ZrTaVSi6 (P2): matching a target volume per atom by varying the strain along [010] under uniaxial stress

The question was at which strain along [010] under uniaxial stress the volume per atom of ZrTaVSi6 (P2) reached 14.84 Å³, within 0.01 Å³. We answered it with PBE calculations in GPAW. The available settings were -0.75, 0, +0.75 and +1.5 %. No others could be used.

The first run was at −0.75 %. It gave 14.69 Å³. So far the result was too low. It is known that stretching a crystal usually gives it more volume. That pointed to 0 % as the next setting. The run gave 14.76 Å³. The linear estimate from the last two runs was about +0.86 %. The nearest setting we could use was +0.75 %. There the value was 14.84 Å³. This lay within the tolerance of the target, so we stopped.